## The maximum zone-centre phonon frequency without LO shift of crystals that contain palladium and the choice of one crystal to match a target

We searched among 9 crystals that contain palladium for one with a maximum zone-centre phonon frequency without LO shift of 216.61 cm⁻¹, within 9.00 cm⁻¹, calculating the maximum zone-centre phonon frequency without LO shift of one candidate at a time with PBE in VASP.

The table below lists the mean nearest-neighbour distance of each candidate, taken from earlier calculations.

```json
[
  {"candidate": "TiAgPd2", "structure": "Pmmn", "mean nearest-neighbour distance (Å)": 2.7885},
  {"candidate": "Pd6SiGe2", "structure": "P-62m", "mean nearest-neighbour distance (Å)": 2.5237},
  {"candidate": "CaPd2P2", "structure": "I4/mmm", "mean nearest-neighbour distance (Å)": 2.4991},
  {"candidate": "LiAl2Pd", "structure": "Heusler", "mean nearest-neighbour distance (Å)": 2.6432},
  {"candidate": "LiMgAuPd", "structure": "F-43m", "mean nearest-neighbour distance (Å)": 2.7649},
  {"candidate": "PdPt", "structure": "P4/mmm", "mean nearest-neighbour distance (Å)": 2.7912},
  {"candidate": "PdBi", "structure": "NiAs type", "mean nearest-neighbour distance (Å)": 2.8755},
  {"candidate": "NiPd", "structure": "P-3m1", "mean nearest-neighbour distance (Å)": 2.5353},
  {"candidate": "ScZnAlPd", "structure": "F-43m", "mean nearest-neighbour distance (Å)": 2.7704}
]
```

Among crystals that contain palladium, earlier results showed that the maximum zone-centre phonon frequency without LO shift was mostly lower where the mean nearest-neighbour distance was larger. The search followed this trend. The search started with PdPt. Its maximum zone-centre phonon frequency without LO shift was 199.81 cm⁻¹. The value lay below the target, so the search moved to a smaller mean nearest-neighbour distance. For LiMgAuPd, with 2.7649 Å, the calculation gave 346.15 cm⁻¹. From the last two results, a linear estimate gave a mean nearest-neighbour distance of about 2.7882 Å. Of those not yet calculated, TiAgPd2 was nearest at 2.7885 Å. It gave 215.54 cm⁻¹. The result was within the tolerance of the target, which identified this crystal as the one sought.